The pressure at which CdTe (wurtzite) reaches a given band gap

The runs below search for the pressure that gives CdTe (wurtzite) a band gap of 1.34 eV, allowing 0.01 eV either way. They were done with HSE06@PBE in GPAW 26.7.0. The calculations use structures that had first been relaxed with PBE. The settings covered by the runs are 0, 0.5, 1 and 1.5 GPa. No other settings can be checked with this data.

The search starts at 0 GPa, where the result is 1.30 eV.

The first run used a setting at one end of the available range, and its value came out too low. Only settings on one side of it remain, so the next run uses 0.5 GPa. It gives 1.34 eV. This is within the tolerance, and the search ends after two runs.